Adjusting the uniaxial stress of SrCO3 (R-3c) by strain along [1-100] under uniaxial stress

The question addressed here is which strain along [1-100] under uniaxial stress gives SrCO3 (R-3c) a uniaxial stress of 1.96 GPa, with a tolerance of 0.20 GPa. The answer is obtained from PBEsol calculations in VASP 6.6.1. The set of admissible settings is restricted to -3, -1.5, +1.5 and +3 %.

The first run, at -1.5 %, gives -0.83 GPa.

With the value too low, the relation that more stretching needs more tensile stress determines the side on which to continue. The run at +3 % returns 1.84 GPa.

As this lies within the tolerance, the search terminates here.